Here the target is an in-plane stress of 1.3 GPa for AlGa2In3As3P3 (P31m), within 0.1 GPa, and the quantity we vary is the biaxial strain in the (0001) plane. Calculations are done with PET-OMAD-S in UPET 0.3.1. Keep in mind that calculations are available only at -1, -0.5, +0.5 and +1 %, so the answer has to be one of these settings.

At -0.5 %, the first calculation yields -0.6 GPa. So far the result is too low. Recall that more stretching needs more tensile stress. Following that, we try +1 % next and obtain 1.3 GPa. That is within the tolerance, which ends the search after two runs.